The question is at which pressure the mean nearest-neighbour distance of Al2GaInN4 (I-4) reaches 1.9228 Å, to within 0.0020 Å. Calculations with UPET at the PET-OMAD-S level are used to answer it. Calculations are, however, available only at 0, 2.5, 5, 7.5 and 10 GPa, so the answer must be drawn from these settings alone.

The calculation at 0 GPa returns 1.9356 Å.

5 GPa is the setting taken next. The reasoning is straightforward: the value is at present too high, and pressure usually brings the atoms closer together. At 5 GPa the calculation gives 1.9181 Å.

Drawing a straight line through the two most recent results, one expects the target at roughly 3.7 GPa. At 2.5 GPa, the nearest available setting, the value is 1.9266 Å.

Although the target of 1.9228 Å is bracketed by the results for 2.5 GPa and 5 GPa, two neighbouring settings, it is not matched within the tolerance by either. The best available is 2.5 GPa, at 1.9266 Å. A linear estimate places the target at about 3.6 GPa.